**Search over biaxial strain in the (001) plane for a target strain normal to the plane of SrHfAl6O12 (C2)**

Runs with PBE in VASP 6.6.1 were carried out on SrHfAl6O12 (C2) to find the biaxial strain in the (001) plane that gives a strain normal to the plane of −0.41 %, within 0.04 %. The choice of setting is confined to -1.5, -0.75, +0.75 and +1.5 %, as runs cannot be performed anywhere else.

A first run was made at −1.5 %, giving 0.35 %. The result so far is too high. Given that a crystal that is stretched in a plane usually gets thinner across it, the appropriate next setting is +0.75 %, and the value obtained with it is −0.19 %. The linear estimate based on the last two runs is about +1.67 %. Since +1.5 % is the nearest available setting, it was chosen, giving −0.39 %. This agrees with the target of −0.41 % within the tolerance. The search is therefore completed, after three runs.